I wanted to find the pressure at which In2Ge2O7 (C2/m) has a lattice parameter c of 4.921 Å (tolerance 0.003 Å), so I ran GPAW with PBEsol at several settings. Runs are possible only at 0, 1.5, 3 and 6 GPa.

I started at 0 GPa and got 4.983 Å.

The last result was too high, and since pressure usually shortens the lattice parameters, 3 GPa was the sensible next setting. That run gave 4.950 Å.

From a linear estimate based on the last two results, the target should lie near 5.6 GPa. I ran the closest available setting, 6 GPa, and got 4.920 Å.

Close enough to the target, so I stopped here.